Search over biaxial strain in the (001) plane for the density of MnFe2Pd5Pt2 (P4mm)

At which biaxial strain in the (001) plane does MnFe2Pd5Pt2 (P4mm) reach a density of 13.05 g/cm³, within 0.01 g/cm³? Runs with PBEsol in VASP 6.6.1 answer this. The available settings are -2.4, -1.6, -0.8 and 0 %, and no others can be run.

Run 1: 0 %, result 12.88 g/cm³.

As stretching a crystal usually lowers its density, a value that is too low calls for a step toward −1.6 %. That run gives 13.05 g/cm³.

That meets the target of 13.05 g/cm³ within tolerance. Search closed after two runs.